Finding a set band gap among crystals that contain indium

Which of 11 crystals that contain indium has a band gap of 0.78 eV, within 0.08 eV? Runs with LDA in SIESTA 5.4.2 test one candidate at a time. Before these calculations, the structures had been relaxed with PBEsol.

The mean atomic mass is already known for each candidate:

| candidate | mean atomic mass (u) |
|---|---|
| InBAs2 (R3m) | 68.9 |
| Al4GaIn3O12 (R3) | 35.7 |
| In2NiCu2Au (P3m1) | 102.1 |
| YSc3InN5 (Cm) | 40.9 |
| AlIn2N3 (P-3m1) | 49.8 |
| Ga3InO6 (Cm) | 42.0 |
| Sc3In5N8 (Cmm2) | 51.3 |
| AlIn2Bi3 (P3m1) | 147.3 |
| In6WO12 (R-3) | 56.0 |
| Sc2AlInN4 (P2/m) | 36.0 |
| Al3InCu2 (Fmm2) | 53.8 |

The choice uses a trend seen before in crystals that contain indium. Crystals of this kind with a higher mean atomic mass mostly have a smaller band gap. Run 1 is for YSc3InN5. It gives 0.62 eV. The last result is too low, so the search moves to a lower mean atomic mass. Al4GaIn3O12 (35.7 u) gives 2.66 eV. The result is too high. Next is a crystal with a higher mean atomic mass: Sc2AlInN4, with 36.0 u. It gives 0.83 eV. This is the crystal we were looking for. No further candidate is needed.